# Finding the share of Li replaced by Na that gives LiH (rock salt) a chosen bulk modulus

This section searches for the share of Li replaced by Na that brings the bulk modulus of LiH (rock salt) to 31.81 GPa, to within 0.60 GPa, using r2SCAN+D4 calculations in the unnamed plane-wave code. Only the settings 0, 25, 50, 75 and 100 % are available for runs.

The result of the first run, at 50 %, is 28.66 GPa.

This is too low. With only one run, the direction is not yet known, so a second run is made at 0 %. It gives 36.44 GPa.

A linear estimate from the last two results places the target near 30 %, so the next run is at 25 %, the closest setting. It gives 31.97 GPa.

The target, 31.81 GPa, is reached within the tolerance, so the search ends.